The task was to find the strain along [1-100] under uniaxial stress at which the transverse strain of WSi2 (P6_222) reached -0.16 %, within 0.03 %. This was answered with calculations using PBEsol in GPAW. Calculations were possible only at -1.6, -0.8, +0.8 and +1.6 %, so the search was restricted to these settings.

The search began with a run at -0.8 % and a result of 0.16 %.

The next setting followed from physics: a crystal that is stretched in one direction usually shrinks across it. As the value was too high, we ran +1.6 %, which gave -0.32 %.

Drawing a straight line through the last two results gave about +0.80 % for the target. The run at +0.8 %, the nearest possible setting, gave -0.16 %.

This was within the tolerance, and the search ended there.

For reference, the runs described above are given below in the order in which they were performed.

\begin{tabular}{lr}
\hline
strain (\%) & transverse strain (\%) \\
\hline
-0.8 & 0.16 \\
1.6 & -0.32 \\
0.8 & -0.16 \\
\hline
\end{tabular}